**Al3AsP2 (P3m1): minimum direct gap controlled by biaxial strain in the (0001) plane**

We look for the biaxial strain in the (0001) plane that brings the minimum direct gap of Al3AsP2 (P3m1) to 1.994 eV, within 0.020 eV, using LDA calculations in GPAW 26.7.0. The accessible settings are limited to 0, +0.8, +1.6 and +2.4 %.

First run: 0 %, giving 2.380 eV. With the first run at the edge of the range already too high, the remaining candidates all lie on one side. The next is +0.8 %, with 2.289 eV. The change was in the right direction but too small, so the next run is further on, at +2.4 %. It gives 2.007 eV. That is within the tolerance. The search stops here, after three runs.